**Finding a crystal with a given minimum direct gap among crystals of three elements**

This search covers 10 crystals of three elements. The target minimum direct gap is 0.4 eV, with a tolerance of 0.1 eV. One candidate at a time is calculated with PBE, using SIESTA. All structures had already been relaxed with r2SCAN. This is a different method from the one used for the values. We know the mean atomic mass of each candidate in advance. The table shows these values.

| candidate | structure | mean atomic mass (u) |
|---|---|---|
| BaTeS2 | P-42_1m | 82.3 |
| CsCuBr3 | C222_1 | 87.2 |
| HfWO5 | Pm | 63.2 |
| BaFe2S4 | I4/m | 53.9 |
| La3ScO6 | Cm | 55.8 |
| Mg4Cd3O7 | R-3m | 39.0 |
| InAg7O4 | R-3m | 77.8 |
| Ca5ZnO6 | Amm2 | 30.1 |
| NaAg7O4 | R-3m | 70.2 |
| Pb5Se4S | Immm | 138.4 |

Among crystals of three elements, a higher mean atomic mass mostly goes with a smaller minimum direct gap. Earlier results show this. We use it to choose the next candidate. First, NaAg7O4 is calculated. Its minimum direct gap is 0.6 eV. The result is too high. The search moves to a higher mean atomic mass. The next candidate is InAg7O4, at 77.8 u. It yields 0.8 eV. With InAg7O4, the value moved the wrong way. The rule of thumb does not hold here. The mean atomic mass alone does not decide the result. We continue. Since the result is too high, the next candidate has a higher mean atomic mass. It is CsCuBr3, whose mean atomic mass is 87.2 u. The calculation gives 0.4 eV. This crystal meets the target within the tolerance. No further candidates are needed.